At which pressure does the band gap of GaAlN2 (R-3m) come to 2.653 eV, within 0.020 eV? I answered this with PBEsol calculations in VASP. The settings are limited to 0, 3, 6 and 12 GPa, so any run has to use one of them.

The search began at 0 GPa, with a result of 2.301 eV. Starting from the extreme setting gave a result below the target, so there was only one direction left to go. I moved to 3 GPa, and the result was 2.392 eV. Drawing a straight line through the last two results, I expected the target near 11.6 GPa. The closest setting I could use was 12 GPa, which gave 2.647 eV. Since this lies within the tolerance, no further runs were needed. The search took three runs in total.